In this exercise we ask at which biaxial strain in the (0001) plane the mean nearest-neighbour distance of GaAl3As4 (R3m) reaches 2.4264 Å, within 0.0020 Å. We answer it with PBEsol calculations in Quantum ESPRESSO. Keep in mind that results can be obtained for -3, -2, -1 and 0 % only, so those are the settings we can check.

As a starting point we take 0 %, which gives 2.4546 Å. The current value is too high, and stretching a crystal usually moves its atoms apart. Both together point to -1 % as the next setting. Running it gives 2.4401 Å.

Drawing a straight line through the last two points, we expect the target near -1.9 %. We run the closest setting, -2 %, and get 2.4255 Å. This meets the target of 2.4264 Å within the tolerance, which took three runs in all.